This brief searches 13 crystals of space group Imm2 for one whose band gap is 1.77 eV, to within 0.10 eV. Each candidate is calculated in turn with HSE06@PBE, using GPAW. All geometries had been relaxed with PBEsol prior to the calculations reported here. The table below lists the mean atomic mass of each candidate, which is already known.

```
candidate     mean atomic mass (u)
BaCaSn2O6                     51.1
Ge2N2O                        37.9
Al5As3P2                      42.2
Nb2Sn2Pb4O13                  69.5
LaLuAl2O6                     46.4
Zn2BeSeS2                     47.1
Zn3SeS2                       56.5
AlIn2SbP2                     73.4
MgZn2Se3                      65.3
MgCd2Te3                     105.3
AlGaTlP3                      65.7
Cd5SeS4                       76.9
Cd4HgS5                       81.1
```

For crystals of space group Imm2, earlier results suggest that the mean atomic mass and the band gap tend to move in opposite directions. Candidates with a higher mean atomic mass are therefore expected to have a smaller band gap.

For Cd4HgS5, the first candidate, the calculated band gap is 1.66 eV.

To bring the value up, the search moves to a lower mean atomic mass. With 76.9 u, Cd5SeS4 is chosen, and it gives 1.79 eV.

This crystal is the one that was looked for, and the search ends here.